At what biaxial strain in the (10-10) plane does the volume per atom of AlCuO2 (P6_3/mmc) reach 10.485 Å³ within 0.020 Å³? Runs with MACE-MPA-0 in MACE settle this. Calculations are available only at -0.8, 0, +0.8 and +1.6 %, so the answer must be chosen from these settings.

A first calculation at 0 % yields 10.317 Å³. The value so far is too low. Since stretching a crystal usually gives it more volume, the next run uses +1.6 %, which gives 10.550 Å³. A linear estimate places the target at about +1.15 %. At +0.8 %, the nearest available setting, the result is 10.432 Å³. Neither +0.8 % nor +1.6 % reaches 10.485 Å³ within the tolerance, although their results enclose it and the two settings are neighbours. The better of them is +0.8 %, giving 10.432 Å³. A straight line between their results meets the target at about +1.16 %.